Matching a prescribed change in volume per atom within a set of yttrium-doped crystals

The question here is which of 10 yttrium-doped crystals has a change in volume per atom of 1.1 %, within 0.1 %. The change in volume per atom is calculated for one candidate at a time with r2SCAN in the unnamed code. Values of the distance to the site's neighbours, known from earlier calculations, are collected below for all candidates.

| candidate | crystal structure | defect | mean distance to neighbours (Å) |
|---|---|---|---|
| Sc9ZrIn2 | P4/mmm | Y-doped, cell of 24 atoms | 3.26 |
| HfNb3O6 | R-3 | Y-doped, cell of 40 atoms | 2.22 |
| La2O3 | Ia-3 | Y-doped, cell of 40 atoms | 2.33 |
| CaSc2O4 | Cmcm | Y-doped, cell of 42 atoms | 2.34 |
| CaB3C3 | R3m | Y-doped, cell of 28 atoms | 2.73 |
| La2Ti2O7 | Cmc2_1 | Y-doped, cell of 44 atoms | 2.69 |
| ThSbTe | P4/nmm | Y-doped, cell of 24 atoms | 3.27 |
| BaPd2As2 | I4/mmm | Y-doped, cell of 25 atoms | 3.39 |
| ScN | rock salt | Y-doped, cell of 54 atoms | 2.33 |
| BaZrO3 | I4/mcm | Y-doped, cell of 40 atoms | 2.21 |

Within yttrium-doped crystals, earlier results show that the change in volume per atom is mostly smaller where the distance to the site's neighbours is larger. This tendency guides the selection. The first candidate is Y-doped La2Ti2O7, with a change in volume per atom of -0.9 %. With the value too low, Y-doped BaZrO3 follows, having a smaller distance to the site's neighbours of 2.21 Å. It gives 1.7 %. To bring the value down, the next candidate is Y-doped CaSc2O4, whose distance to the site's neighbours is larger at 2.34 Å. The result is -0.3 %. A straight line through the last two results puts the target at a distance to the site's neighbours of about 2.25 Å. Of the candidates left, Y-doped HfNb3O6 comes nearest at 2.22 Å, and it gives 1.2 %. Since the result is close enough to the target of 1.1 %, this is the crystal sought, found after four runs.